Searching among crystals that contain titanium for a particular density of states near the Fermi level

My aim was a crystal with a density of states near the Fermi level of 0.35 states/eV per atom, within 0.02 states/eV per atom, chosen from 10 crystals that contain titanium. I calculated each candidate's density of states near the Fermi level in turn with PBE in VASP. Here is the volume per atom of each candidate, as found in earlier calculations.

| candidate | structure | volume per atom (Å³) |
|---|---|---|
| TiTa3P4 | Pm-3m | 16.075 |
| Ti6GaBSb | P-6 | 16.098 |
| TiMnN | I-4m2 | 11.636 |
| Ti2WC3 | I4/mmm | 10.230 |
| TiRuO4 | Cmmm | 10.808 |
| Ti3NbSi4 | Pmmm | 14.984 |
| TiMoN2 | P-3m1 | 9.903 |
| TiTa2W3 | P2/m | 16.777 |
| Ti2CN | P-3m1 | 9.957 |
| HfTi3C4 | C2/m | 10.811 |

In earlier results for crystals that contain titanium, a larger volume per atom is mostly paired with a higher density of states near the Fermi level. I used that pattern to decide which candidate to try.

First up is TiTa2W3, with a density of states near the Fermi level of 1.00 states/eV per atom. That is too high, so next comes a crystal with a smaller volume per atom: TiMoN2, with 9.903 Å³. It gives 0.29 states/eV per atom. A linear estimate points to a volume per atom of roughly 10.484 Å³. Among the remaining crystals, Ti2WC3 is closest at 10.230 Å³, and its result is 0.36 states/eV per atom. So this is the crystal the search was meant to find.